Among 14 crystals that contain silicon, we look for a minimum direct gap of 2.095 eV, within 0.200 eV, by computing one candidate at a time with SCAN in VASP. A preceding relaxation with PBE provides the crystal structures used here.

We list the known mean atomic mass of the candidates below.

<table>
<tr><th>candidate</th><th>structure</th><th>mean atomic mass (u)</th></tr>
<tr><td>SnSiO4</td><td>R-3m</td><td>35.13</td></tr>
<tr><td>Si3N4</td><td>P6_3/m</td><td>20.04</td></tr>
<tr><td>TiSiO4</td><td>Cmmm</td><td>23.32</td></tr>
<tr><td>MgSiO3</td><td>C2/c</td><td>20.08</td></tr>
<tr><td>SiGe</td><td>P3m1</td><td>50.36</td></tr>
<tr><td>SiC2</td><td>P3m1</td><td>17.37</td></tr>
<tr><td>Si4GeC5</td><td>R3m</td><td>24.50</td></tr>
<tr><td>ZrHfSi2O8</td><td>C222</td><td>37.82</td></tr>
<tr><td>LuYSi2O7</td><td>C2</td><td>39.28</td></tr>
<tr><td>SnSiO4</td><td>I-4</td><td>35.13</td></tr>
<tr><td>Hf2Si3C5</td><td>R3m</td><td>50.13</td></tr>
<tr><td>SiGe</td><td>wurtzite</td><td>50.36</td></tr>
<tr><td>MgSiN2</td><td>R-3m</td><td>20.10</td></tr>
<tr><td>TiPtSi</td><td>half-Heusler</td><td>90.34</td></tr>
</table>

The choice of candidates follows a trend seen in earlier results for crystals that contain silicon. In these, a higher mean atomic mass usually comes with a smaller minimum direct gap.

SiC2 comes first, with a calculated minimum direct gap of 3.048 eV. The value exceeds the target. We therefore choose Si4GeC5, whose mean atomic mass is higher at 24.50 u, and obtain 3.086 eV. Contrary to the rule of thumb, Si4GeC5 takes the value further from the target. The mean atomic mass evidently does not decide the outcome alone, and the search goes on. Since the result is too high, the next candidate has a higher mean atomic mass. SnSiO4 (R-3m) (35.13 u) gives 2.145 eV. With this result inside the tolerance, the search identifies this crystal and concludes after three runs.